# The density of Y6ScInN8 (P2/m) versus the biaxial strain in the (100) plane, and where it meets the target

At what biaxial strain in the (100) plane does Y6ScInN8 (P2/m) get a density of 5.988 g/cm³, within 0.008 g/cm³? Calculations with r2SCAN in VASP answer that. The available runs are at -1.5, -1, -0.5 and 0 %, and computing at any other setting was not possible.

First try: -0.5 %, which gives 6.005 g/cm³.

Given that stretching a crystal usually lowers its density and that the result is too high, 0 % is next. That run returned 5.965 g/cm³. No setting hits the target. The target of 5.988 g/cm³ lies between the results for -0.5 % and 0 %, two neighbouring settings, but neither is within tolerance. The closest is -0.5 % at 6.005 g/cm³, and a straight line between the two results reaches the target at about -0.29 %.